For C (diamond), the aim is a maximum zone-centre phonon frequency without LO shift of 1290.10 cm⁻¹, within 5.00 cm⁻¹, by adjusting the biaxial strain in the (001) plane. Each run is calculated with PBEsol in the unnamed code. Runs could be performed at -1.5, 0, +1.5 and +3 % and at no other settings.

Starting at -1.5 %, the result is 1343.93 cm⁻¹. The first run, at the extreme end of the available settings, gives a value above the target, so only the settings on one side remain. The next is 0 %, which gives 1305.64 cm⁻¹. Since the last step fell short in the right direction, the next run goes on to +1.5 % and gives 1280.69 cm⁻¹. The target of 1290.10 cm⁻¹ lies between the results for the neighbouring settings 0 % and +1.5 %, yet neither comes within the tolerance. The closer is +1.5 %, with 1280.69 cm⁻¹, and a straight line between the two results reaches the target at about +0.9 %.